Target: a density of 9.220 g/cm³ for SnPbO3 (I4/mcm), within 0.020 g/cm³. Variable: biaxial strain in the (001) plane. Method: r2SCAN in VASP 6.6.1. The available settings are limited to -1.5, -0.75, 0, +0.75 and +1.5 %.

Starting at 0 %, the calculation gives 9.180 g/cm³. Current result: too low. Because stretching a crystal usually lowers its density, the search moves to −1.5 %. Result: 9.338 g/cm³. Since the target falls between the results at −1.5 % and 0 %, the next run is at −0.75 %. It gives 9.259 g/cm³. Result: no suitable setting. The target, 9.220 g/cm³, is bracketed by −0.75 % and 0 %, which are adjacent among the available settings. Neither is within tolerance. The nearest value, 9.259 g/cm³, comes from −0.75 %. Interpolating linearly gives about −0.38 %.

Runs, in order of execution:

| strain (%) | density (g/cm³) |
|---|---|
| 0 | 9.180 |
| −1.5 | 9.338 |
| −0.75 | 9.259 |